# Picking out one of the crystals that contain magnesium with a given Debye temperature

Among 11 crystals that contain magnesium, which one has a Debye temperature of 210 K, within 10 K? We calculate the Debye temperature one candidate at a time with PET-MAD-S 1.6 in UPET 0.3.1. Here is the mean atomic mass for each candidate, known before we start:

```
candidate          structure  mean atomic mass (u)
MgIn2SnAs4                P1                  84.0
Mg6Se5S                 P3m1                  47.7
MgHgSe2                P-6m2                  95.7
LuYMgOs                F-43m                 119.6
Mg4TiN4                P-43m                  22.3
MgZn3Sb2S             P4/mmm                  70.9
Mg3CdHgSe5              Imm2                  78.1
CsMgF3      cubic perovskite                  42.8
Mg2Zn3SeS4               R3m                  45.2
Mg2ZnC3N6               C2/m                  19.5
MgAl                  P4/mmm                  25.6
```

We lean on earlier results for crystals that contain magnesium here, which show that those with a higher mean atomic mass mostly have a lower Debye temperature.

The first calculation is for MgZn3Sb2S, and the result is 238 K.

The result is too high, so a crystal with a higher mean atomic mass comes next: Mg3CdHgSe5, with a mean atomic mass of 78.1 u. It gives 207 K.

So this is the crystal we were looking for.